This section records a search for the pressure that brings the band gap of Zr4GeO10 (I4/mmm) to 0.78 eV, with a tolerance of 0.01 eV. All runs use r2SCAN+rVV10 in VASP 6.6.1. Calculations are available only at the following settings: 0, 4, 8, 12 and 16 GPa.

The first setting tried is 12 GPa, and the value there is 0.72 eV. That falls short of the target, but one point alone does not indicate which way to go. A second run at 16 GPa gives 0.78 eV. This is within the tolerance, and the search ends after two runs.